### Adjusting biaxial strain in the (001) plane to reach a specified strain normal to the plane in TiSi2C3 (I-4m2)

Which biaxial strain in the (001) plane gives TiSi2C3 (I-4m2) a strain normal to the plane of -0.8 %, to within 0.2 %? This is determined by calculations with PET-OMat-S in UPET. Calculations are limited to -2, -1, +1 and +2 %.

The first run, at -1 %, gives 0.8 %.

Because a crystal that is stretched in a plane usually gets thinner across it, a value that is too high calls for a move toward +1 %. That run gives -0.8 %. This is within the tolerance, and the search ends after two runs.